Out of 11 crystals of space group P-6m2, which one has a longitudinal speed of sound of 4.124 km/s, to within 0.070 km/s? I calculated the candidates one by one with PET-OMat-S in UPET 0.3.1. For each candidate we already have the volume per atom from earlier calculations:

```
candidate  volume per atom (Å³)
Mg7Cd                     22.27
Ca3SeS2                   24.56
Ag4PtIr3                  16.04
RbKSr6                    59.59
Mn4Sb3As                  19.12
CrMo3N4                    9.61
Ni2CuMo                   12.45
Li6SeC                    13.38
Cu7Rh                     13.40
DyFePd4                   17.70
Mn6InSn                   14.09
```

To choose the next candidate, it helps that for crystals of space group P-6m2 a larger volume per atom has mostly gone with a lower longitudinal speed of sound in earlier results.

First up is Cu7Rh, and its longitudinal speed of sound is 4.407 km/s. Since the result is too high, I moved to a crystal with a larger volume per atom, namely Ag4PtIr3 (16.04 Å³), which gives 4.121 km/s. So this is the one, and the search ends after two runs.